The question here is which of 11 crystals that contain silicon has a density of 3.8 g/cm³, within 0.1 g/cm³. We calculate the density for one candidate at a time, using rigid-ion Morse in LAMMPS.

For every candidate we already know the mean atomic mass, as listed below.

| candidate | structure | mean atomic mass (u) |
|---|---|---|
| SiSn3O8 | P-4m2 | 42.68 |
| Zn2SiSnO6 | P2_1/c | 37.35 |
| ZnSiO3 | R3m | 28.29 |
| Si3SnO8 | Pmmm | 27.58 |
| Mg2SiO4 | P6_3mc | 20.10 |
| SiO2 | I4/mmm | 20.03 |
| ZrSi2Ge4SnO16 | Cm | 33.86 |
| MgSiO3 | Imm2 | 20.08 |
| Ca2SiO4 | P2_1/c | 24.61 |
| Sc2SiGeO7 | Cm | 27.51 |
| TiSi2O6 | C2/c | 22.23 |

Among crystals that contain silicon, a higher mean atomic mass mostly goes with a higher density, according to earlier results. This guided which candidate to try next. The search begins with SiO2. Its density is 1.9 g/cm³. Since the value is too low, the next choice is ZnSiO3, with a higher mean atomic mass of 28.29 u. Its result is 5.0 g/cm³. A linear estimate from the last two results gives a mean atomic mass of about 25.09 u. The closest remaining candidate is Ca2SiO4, at 24.61 u. It gives 3.0 g/cm³. The next candidate is chosen with a straight line through the last two results, which meets the target at a mean atomic mass of about 26.08 u. This is closest to Sc2SiGeO7 (27.51 u), which gives 3.8 g/cm³. This crystal therefore meets the requirement, which completes the search after four runs.